This entry seeks the biaxial strain in the (001) plane at which Si7Sn (Amm2) has a mean nearest-neighbour distance of 2.400 Å. A deviation of 0.001 Å is accepted. The runs use CHGNet 0.3.0 in the chgnet package. Each run must use one of the settings -2, -1, 0, +1 and +2 %.

The search starts at -1 %. The value there is 2.397 Å. The result up to now is too low. The relevant fact is that stretching a crystal usually moves its atoms apart. This points toward 0 %. At 0 % the value is 2.400 Å. This lies within the tolerance, and the search ends.